Choosing the pressure for a wanted lattice parameter a of Se2C (Pa-3)

The lattice parameter a of Se2C (Pa-3) should come to 6.6113 Å, within 0.0300 Å. Runs with r2SCAN+rVV10 in VASP search for the pressure that gives it. Settings are limited to 0, 1.5, 3 and 6 GPa.

First run at 0 GPa: 7.0704 Å. Pressure usually shortens the lattice parameters. With the current value too high, the next setting is 3 GPa, which yields 6.6196 Å. With this result inside the tolerance, the search is complete.